The question is which of 11 films that contain oxygen reaches an ionisation energy of 8.97 eV within 0.10 eV. Calculations with HISS in the unnamed plane-wave code address one candidate at a time. All crystal structures come from a prior relaxation with HSE06.

Earlier calculations give the following values of band gap for the candidates.

\begin{tabular}{lrrr}
\hline
candidate & crystal structure & film & band gap (eV) \\
\hline
Pb3O4(100) & Pbam & 17.0 Å & 2.611 \\
CaO2(010) & C2/c & 8.9 Å & 3.874 \\
SrCa4O5(010) & C2/m & 3.4 Å & 3.940 \\
Sr2TiO4(100) & I4/mmm & 3.9 Å & 4.634 \\
CaWO4(101) & I4\_1/a & 4.7 Å & 7.414 \\
Ba3ZnN2O(110) & P4/mmm & 5.7 Å & 1.637 \\
SrTa2O6(11-20) & P-31m & 5.3 Å & 6.714 \\
La2MgHfO6(11-20) & R-3 & 11.4 Å & 5.810 \\
La2MgMnO6(11-20) & R-3 & 8.2 Å & 3.709 \\
Li2O(311) & antifluorite & 18.0 Å & 4.589 \\
GaBiO3(001) & Pcca & 19.8 Å & 3.599 \\
\hline
\end{tabular}

Among films that contain oxygen, a larger band gap mostly goes with a higher ionisation energy, according to earlier results. The search uses this.

Candidate 1, GaBiO3(001): ionisation energy 5.87 eV.

That is too low. Next comes a crystal with a larger band gap: SrTa2O6(11-20), at 6.714 eV. It gives 8.37 eV.

The value is too low. CaWO4(101), with a larger band gap of 7.414 eV, comes next and gives 9.01 eV.

With a target of 8.97 eV, this crystal meets the criterion, and no further crystals are needed.